Setting the volume per atom of NbPb2BiO6 (Amm2) by varying the biaxial strain in the (010) plane

To find out at which biaxial strain in the (010) plane the volume per atom of NbPb2BiO6 (Amm2) equals 16.467 Å³ to within 0.030 Å³, a series of r2SCAN calculations was run in the unnamed code. Only the settings -3, -2, -1 and 0 % were available for the runs.

The search begins at -1 %, where the result is 16.812 Å³. It is known that stretching a crystal usually gives it more volume. As the current value was too high, this pointed towards -3 %, and that run returned 16.452 Å³. This value is sufficiently close to the target, and so no further runs were needed.